## Exercise: tuning the density of states near the Fermi level of Hf (hcp) through the thickness of a film with (0001) faces

Problem: at which thickness of a film with (0001) faces does the density of states near the Fermi level of Hf (hcp) reach 1.011 states/eV per atom, within 0.020 states/eV per atom? We answer this with calculations using PBE in VASP. The calculations are limited to the settings 7.6, 12.6, 17.7 and 22.7 Å.

At 7.6 Å, the calculation gives 1.801 states/eV per atom. The first setting lies at the end of the range. Its value is too high. So the search continues on the one side that is left, with 17.7 Å. This gives 1.057 states/eV per atom. The value moved toward the target without reaching it. So we go further, to 22.7 Å. The result is 1.010 states/eV per atom. This is within the tolerance. The search ends here.

The table below lists all runs described above. They appear in the order in which they were made.

| thickness (Å) | DOS within 0.2 eV of the Fermi level (states/eV per atom) |
|---|---|
| 7.6 | 1.801 |
| 17.7 | 1.057 |
| 22.7 | 1.010 |